Here is a search problem. Which of these 11 films that contain indium has a band gap of 0.7 eV to within 0.1 eV? We answer it with the unnamed plane-wave code at the r2SCAN level, one candidate after another. Earlier calculations give the mean nearest-neighbour distance for each candidate, as listed here.

```
candidate           crystal structure    film  mean nearest-neighbour distance (Å)
In2CuAgTe2Se2(100)                 C2  15.2 Å                                 2.55
In5P3N2(11-20)                    R3m   3.9 Å                                 2.24
InAs(110)                 zinc blende   6.6 Å                                 2.63
InCu3O2(0001)                    R-3m   6.5 Å                                 1.91
V2In(100)                      I4/mmm   6.3 Å                                 2.50
GaInF6(11-20)                     R-3  10.3 Å                                 1.88
ScAlIn2N4(010)                     Cm   8.5 Å                                 1.97
Y4InAgHg2(11-20)                 R-3m  10.3 Å                                 3.12
GaIn4Sb5(100)                   I-4m2   7.0 Å                                 2.78
Al2In2P3N(11-20)                 P3m1   3.8 Å                                 2.20
In3P2N(11-20)                    P3m1   5.9 Å                                 2.32
```

For films that contain indium, earlier results show the mean nearest-neighbour distance and the band gap mostly moving in opposite directions, so a larger mean nearest-neighbour distance suggests a smaller band gap. That guides our choice. Starting with InCu3O2(0001), we get 1.0 eV. Too high a result points to a larger mean nearest-neighbour distance, and ScAlIn2N4(010), at 1.97 Å, is calculated next, yielding 1.5 eV. The value for ScAlIn2N4(010) went the wrong way. This shows that the mean nearest-neighbour distance is only a rough guide. Since the result exceeds the target, the next candidate has a larger mean nearest-neighbour distance. This is In5P3N2(11-20) (2.24 Å), which gives 1.8 eV. So In5P3N2(11-20) did not behave as the rule of thumb predicts. The mean nearest-neighbour distance does not tell the whole story, but we continue the search. Since the result exceeds the target, the next candidate has a larger mean nearest-neighbour distance. This is In2CuAgTe2Se2(100) (2.55 Å), which gives 0.9 eV. Drawing a straight line through the last two points, we expect the target near a mean nearest-neighbour distance of 2.62 Å. The closest candidate left is InAs(110), at 2.63 Å. Its result is 0.7 eV. The result is close enough, so the search can stop here with this crystal.